Screening crystals that contain aluminium for a chosen longitudinal speed of sound

The search covers 12 crystals that contain aluminium, with a longitudinal speed of sound of 4.19 km/s, within 0.10 km/s, as the aim. One candidate at a time is calculated with PET-OMat-S in UPET. Each candidate's mean atomic mass, known beforehand, is given below.

| candidate | structure | mean atomic mass (u) |
|---|---|---|
| Al3Ga2As4P | R3m | 55 |
| Al5AsP3N | Imm2 | 32 |
| AlSbAsN | P3m1 | 59 |
| AlGa2SbAs2 | Cm | 73 |
| TaMnAlNi | F-43m | 80 |
| AlRhRuW | P4mm | 104 |
| AlGaBiP | Pmm2 | 84 |
| Ti2TaAl12Mo | P4/mmm | 44 |
| AlAs | rock salt | 51 |
| Al2B3As5 | R3m | 46 |
| ScAl2GaN4 | R3m | 28 |
| Al2GaP2N | Imm2 | 33 |

In crystals that contain aluminium, as earlier results show, the longitudinal speed of sound mostly falls as the mean atomic mass rises, being lower where the mean atomic mass is higher, and the choice follows this.

Starting with Al3Ga2As4P, the result is 5.52 km/s. Since the result is too high, AlGa2SbAs2 is taken next, with its higher mean atomic mass of 73 u. It gives 4.66 km/s. The last two results, joined by a straight line, point to a mean atomic mass of about 83 u. Of the remaining crystals, AlGaBiP, with 84 u, is closest and gives 4.22 km/s. The target of 4.19 km/s is met by AlGaBiP, with 4.22 km/s.